The aim is to locate the biaxial strain in the (001) plane for which Cd2SeSO8 (Pm) has a density of 4.700 g/cm³, accurate to 0.007 g/cm³, and VASP calculations at the PBE level serve this purpose. Only the settings -1, 0, +1 and +2 % are accessible to the calculations, which restricts the comparison to these points.

Starting at 0 %, one obtains 4.659 g/cm³. The result so far was too low, and since stretching a crystal usually lowers its density, the next run used -1 %, which gave 4.705 g/cm³. As this result falls within the tolerance around the target of 4.700 g/cm³, the search stopped at this point.